Elastic constant C11 screening across crystals that contain lutetium

Calculations with MACE-MPA-0 in MACE 0.3.16, done one candidate at a time, were used to find which of 17 crystals that contain lutetium has an elastic constant C11 of 191 GPa, within 20 GPa. For reference, here is the formation energy of every candidate, taken from earlier calculations:

```
candidate,structure,formation energy (eV/atom)
LiLu4AlTe8,F-43m,-1.151
LuAuO2,P6_3/mmc,-2.438
LaLuBiSb,R3m,-1.026
LuTlSeS,R3m,-1.431
LiLu4AlS8,F-43m,-1.806
LuScO3,P-3m1,-3.660
LuCo4Ni,P-6m2,-0.171
LuZrN2,R-3m,-1.872
Lu2Si2O7,Fd-3m,-3.312
GdLuO3,P3m1,-3.665
GdLuIn2,Heusler,-0.449
Lu2Zr2O7,Fd-3m,-3.573
Lu2In3Co,P6_3/mmc,-0.230
LaLuO3,P6_3/mmc,-3.705
LuMg2,P6_3/mmc,0.029
Li2LuMg,Heusler,0.073
Lu2MgGa,Heusler,-0.302
```

Among crystals that contain lutetium, a higher formation energy has mostly gone with a lower elastic constant C11 in earlier results, so the search uses that.

Starting with LiLu4AlTe8, the elastic constant C11 comes out as 46 GPa. Too low, so next a crystal with a lower formation energy: LuAuO2 (-2.438 eV/atom), which gives 200 GPa. That is close enough to 191 GPa to be within the tolerance, so this crystal is the one sought.